Here we search 14 crystals that contain antimony for one whose Debye temperature comes to 206.73 K within 6.00 K. Calculations with PET-OMat-S in UPET are run for one candidate at a time. Here are the candidates with their mean atomic mass, which is known in advance.

\begin{tabular}{lrr}
\hline
candidate & structure & mean atomic mass (u) \\
\hline
LuY3Ni4Sb4 & P-43m & 96.96 \\
VFeSb & half-Heusler & 76.18 \\
Al2In4Sb3As3 & P3m1 & 91.94 \\
Al6Sb3AsP2 & Cm & 55.34 \\
Ga3In4Sb6As & R3m & 105.28 \\
CdGeSbN & P3m1 & 80.20 \\
Mn2NiPdSb2 & R3m & 86.42 \\
Ni3Cu3Sb2 & Pmm2 & 76.28 \\
Pd2Sb2PCl & P2\_1 & 87.13 \\
In6Sb5P & Pmm2 & 110.72 \\
Zr3Nb3SnSb & R3 & 99.11 \\
MnNi2Sb & P4\_2/mmc & 73.52 \\
Al2InSb2As & I-4m2 & 81.20 \\
Al2GaSbP2 & Cm & 51.23 \\
\hline
\end{tabular}

Our choice was guided by earlier results for crystals that contain antimony, which show that those with a higher mean atomic mass mostly have a lower Debye temperature. We begin the search with LuY3Ni4Sb4 and obtain a Debye temperature of 335.32 K. Since we are above the target, we look for a higher mean atomic mass. For In6Sb5P it is 110.72 u, and the result is 197.17 K. From a linear estimate based on the last two results, a mean atomic mass of about 109.77 u should reach the target. The best match left is Ga3In4Sb6As, at 105.28 u, which gives 207.71 K. With this result the crystal meets the requirement, and the search stops.